This section searches 12 crystals of space group Fm-3m for one whose formation energy equals -2.2072 eV/atom, allowing a deviation of 0.1000 eV/atom. Each candidate is calculated separately in VASP 6.6.1 with PBEsol.

The mean nearest-neighbour distance of each candidate is known from earlier calculations and is listed in the following table.

```
candidate  mean nearest-neighbour distance (Å)
Sr2PdWO6                                 2.123
Sr2CrSnO6                                2.089
Li3Bi                                    2.877
LuAl2BiO6                                2.003
Sr2MnBiO6                                2.113
Sr2TiBiO6                                2.156
Tl3Ag                                    3.207
TiCu7                                    2.574
Ca6GeSnO2                                2.559
BaSrRu2O6                                2.136
HfZn3                                    2.717
NaRePb2O6                                2.110
```

For crystals of space group Fm-3m, previous results suggest that the mean nearest-neighbour distance and the formation energy tend to rise together: those with a larger mean nearest-neighbour distance mostly have a higher formation energy. This serves as a guide in the present search.

1. The calculation for BaSrRu2O6, taken first, gives -1.8848 eV/atom.
2. To lower the result, a candidate with a smaller mean nearest-neighbour distance is selected, namely LuAl2BiO6 (2.003 Å). It yields -2.7014 eV/atom.
3. Linear estimation from the two latest results indicates a mean nearest-neighbour distance of about 2.083 Å. Of those remaining, Sr2CrSnO6 (2.089 Å) is the nearest, and it gives -2.3737 eV/atom.
4. Drawing a straight line through the two most recent results, the target corresponds to a mean nearest-neighbour distance of roughly 2.133 Å. Among the candidates left, Sr2PdWO6, with 2.123 Å, lies closest, and its calculation gives -2.1858 eV/atom.

With this result, the crystal sought has been found, the target of -2.2072 eV/atom having been met after four runs.